At which strain along [110] under uniaxial stress does the density of SiO2 (rutile) reach 4.475 g/cm³, to within 0.006 g/cm³? Calculations with non-SCC DFTB in DFTB+ 25.1 answer this. Runs are possible only at -2, -1, 0, +1 and +2 %.

Starting at 0 %, the value comes out at 4.446 g/cm³. -1 % is tried next because the value so far is too low and stretching a crystal usually lowers its density. The result is 4.475 g/cm³. The result is within the tolerance. The search is complete after two runs.